### Li3N (P6/mmm): band gap against biaxial strain in the (0001) plane

For Li3N (P6/mmm), the band gap depends on the biaxial strain in the (0001) plane. This search finds the biaxial strain in the (0001) plane that gives a band gap of 2.037 eV, within 0.006 eV. The calculations are done with HSE06 in the unnamed plane-wave code. r2SCAN was used for an earlier relaxation of the crystal structures. Calculations are restricted to the settings -2, -1, 0, +1 and +2 %.

The starting setting is 0 %. The calculated value there is 2.004 eV. The result lies below the target. The direction of change is not yet known. The next run, at +1 %, gives 1.970 eV. A linear estimate from the last two runs puts the target near −1.0 %. The closest setting that can be used is −1 %. It gives 2.034 eV. The result matches the target of 2.037 eV within the tolerance. No further runs are needed.